**Finding the strain along [110] under uniaxial stress that gives a target mean nearest-neighbour distance for ZnTe (zinc blende)**

Calculations with r2SCAN in GPAW 26.7.0 were used to find the strain along [110] under uniaxial stress at which the mean nearest-neighbour distance of ZnTe (zinc blende) is 2.6299 Å, within 0.0006 Å. There are no runs outside -1.5, 0, +1.5 and +3 %, so intermediate settings cannot be checked.

I began at 0 % and got 2.6399 Å.

The value so far is too high. Since stretching a crystal usually moves its atoms apart, the next setting to try is -1.5 %, which gives 2.6295 Å.

The target was 2.6299 Å, and this result is within the tolerance, which ends the search.

For exactly 2.6299 Å, interpolation between the runs gives about -1.44 %.